# Tuning the density of AlSb (R-3m) by varying the pressure

We look for the pressure that brings the density of AlSb (R-3m) to 6.3 g/cm³, with a tolerance of 0.1 g/cm³, using LDA calculations in GPAW 26.7.0. The runs are restricted to 0, 2, 4 and 8 GPa, and no other settings can be used.

The first calculation is made at 0 GPa and gives 5.7 g/cm³. The current value is too low, and pressure raises the density. This points towards 2 GPa, where the result is 5.8 g/cm³. The last step went in the right direction but not far enough, so the next run is at 4 GPa. It gives 6.0 g/cm³. A straight line through the last two runs reaches the target at about 7.0 GPa. The nearest available setting is 8 GPa, which gives 6.3 g/cm³. As this falls within the tolerance, we stop the search, having made four runs in total.